# Search over pressure for a target lattice parameter a in K2SeBr6 (Fm-3m)

To find the pressure at which the lattice parameter a of K2SeBr6 (Fm-3m) comes to 10.18 Å within 0.02 Å, we ran r2SCAN calculations in VASP. Calculations could be set up at 0, 1, 2 and 3 GPa and at no other settings.

A first run was made at 0 GPa and gave 10.49 Å. Because pressure usually shortens the lattice parameters and the last result was too high, the next setting followed directly: 2 GPa. Its run gave 10.17 Å.

With that, the target was met and the search was closed. Interpolating between the runs put the exact value of 10.18 Å at about 1.94 GPa.